This search addresses the share of Ni replaced by Pd at which Ni3C (R-3c) attains a volume per atom of 13.0 Å³ (tolerance 0.2 Å³), using UPET 0.3.1 at the PET-OMat-S level. The accessible settings were limited to 0, 16.7, 50, 83.3 and 100 %, and no intermediate values were considered.

At 16.7 %, a value of 10.4 Å³ is obtained.

A value below the target is obtained, so a second point is required to establish the trend. At 83.3 %, 12.9 Å³ results.

With this value, the target of 13.0 Å³ is reached within the tolerance after two runs, and the search was stopped.